# Locating a target band gap among crystals that contain indium

The search concerns 11 crystals that contain indium, of which one with a band gap of 0.554 eV (within 0.060 eV) is wanted. Each band gap is calculated separately with optB88-vdW in CP2K 2026.2. The geometries were taken from an earlier relaxation with PBE.

Each candidate is listed below with its mean atomic mass, known in advance.

```
candidate,mean atomic mass (u)
GaIn2SbAs2 (P-3m1),95.2
AlGaIn2N4 (P3m1),47.8
GaInAsN (Pmm2),68.4
YSc4Al4InN10 (P-1),31.6
Li4Ga3InSe8 (R3m),61.5
GaInSbAs (Pmm2),95.3
Sc2Al2GaInN6 (C2),34.4
Al3InAs3N (Cm),54.3
Sc2Al2InN5 (C2/m),32.9
Ga2In4AsP5 (Pm),69.0
ScGaInN3 (C2/c),45.3
```

The choice is guided by earlier results for crystals that contain indium, in which those with a higher mean atomic mass mostly have a smaller band gap. The search starts with ScGaInN3, giving 1.470 eV. Since the target has been exceeded, Ga2In4AsP5 is chosen for its higher mean atomic mass of 69.0 u, and it gives 0.186 eV. A straight line through the last two results places the target at a mean atomic mass of about 62.2 u. Of the remaining candidates, Li4Ga3InSe8 comes nearest (61.5 u) and gives 0.000 eV. Contrary to the rule of thumb, Li4Ga3InSe8 gives a value further from the target, which shows that the mean atomic mass is not the only factor. The search goes on. As the value is too low, AlGaIn2N4 is calculated next, its mean atomic mass being lower at 47.8 u. The result is 0.534 eV. A value of 0.534 eV is obtained for AlGaIn2N4, which meets the target. In total, four runs were made.